The volume per atom of CoNiRu2Si8 (P4mm) is to be brought to 13.186 Å³, within 0.040 Å³, by choosing the pressure. Calculations use PBE in VASP 6.6.1. Only the settings 0, 3, 6 and 12 GPa are available for calculation.

Run 1 is at 0 GPa and gives 14.091 Å³. The search has so far given a value that is too high. We used the fact that pressure lowers the volume per atom to choose the next setting. That setting is 3 GPa. The result is 13.836 Å³.

A straight line through the last two runs reaches the target at about 10.6 GPa. The nearest available setting is 12 GPa, which gives 13.208 Å³. This result matches the target of 13.186 Å³ within the tolerance. The search ends here, after three runs.